We searched 11 crystals that contain antimony for one with a volume per atom of 48.792 Å³, to within 0.400 Å³. Candidates were calculated one after the other with optB88-vdW in CP2K. Before the search, the mean atomic mass of each candidate was already available. It is listed below.

\begin{tabular}{lr}
\hline
candidate & mean atomic mass (u) \\
\hline
Ga4Sb3P (P-43m) & 84.39 \\
GeSb2S4 (I-4m2) & 63.48 \\
Rb3Sb (P6\_3/mmc) & 94.54 \\
Al2Ga2Sb3P (Cmm2) & 73.71 \\
B2SbN (P-6m2) & 39.35 \\
AlGa4Sb5 (I-4m2) & 91.47 \\
AlInSbN (P3m1) & 69.39 \\
Al4SbAs2P (Cm) & 51.31 \\
BSb (P6\_3/mmc) & 66.28 \\
TaSbCl8 (Cmmm) & 58.63 \\
Sb4Te5Se (R-3m) & 120.40 \\
\hline
\end{tabular}

Earlier results for crystals that contain antimony show that those with a higher mean atomic mass mostly have a larger volume per atom. We use this to guide the choice of candidates.

1. The first candidate is BSb, whose volume per atom comes out as 24.059 Å³.
2. This is too low, so the next candidate should have a higher mean atomic mass. We chose Rb3Sb, with a mean atomic mass of 94.54 u, which gives 48.857 Å³.

The search is complete: this is the crystal being looked for.